The aim is to find the biaxial strain in the (0001) plane at which GaAlP2 (R3m) has a band gap of 1.483 eV to within 0.050 eV. Each run is a PW91 calculation in GPAW. The accessible settings are limited to 0, +1.5, +3 and +4.5 %.

The search begins at 0 %, with a result of 1.625 eV. Since the first run, at the extreme setting, came out too high, the search can only move in one direction. +3 % comes next and gives 1.067 eV. The target lies between the results at 0 % and +3 %, so the next run is at +1.5 %, between them. It gives 1.392 eV. No available setting reaches the target of 1.483 eV within the tolerance. The target lies between the results at the neighbouring settings 0 % and +1.5 %, but neither is close enough. The closest is +1.5 %, with 1.392 eV. A straight line between the two results reaches 1.483 eV at about +0.9 %.